Finding the biaxial strain in the (100) plane that gives SiGeO4 (P-42_1m) a chosen minimum direct gap

Problem: find the biaxial strain in the (100) plane for which the calculated minimum direct gap of SiGeO4 (P-42_1m) lies within 0.03 eV of 2.95 eV. Method: PBEsol+D3(BJ), in GPAW 26.7.0. These calculations start from structures that had already been relaxed with PBEsol. Only the following settings are available for runs: -1.6, -0.8, 0, +0.8 and +1.6 %.

The run at −0.8 % comes first and gives 3.11 eV. The value is above the target. With only one run we do not yet know the direction, so we try 0 % and obtain 2.96 eV. Since this is within the tolerance, the search is finished after two runs.